Goal: the pressure at which the mean nearest-neighbour distance of NaMoS3 (cubic perovskite) reaches 2.47 Å, within 0.01 Å. Calculations use LDA in GPAW 26.7.0. Calculations can be done for 0, 1.5, 3 and 6 GPa and for no other settings.

First setting 3 GPa. The value comes out as 2.49 Å.

The value so far is too high. It is known that pressure usually brings the atoms closer together. So the next setting is 6 GPa. It gives 2.47 Å.

Done. 6 GPa, with 2.47 Å. Total: two runs.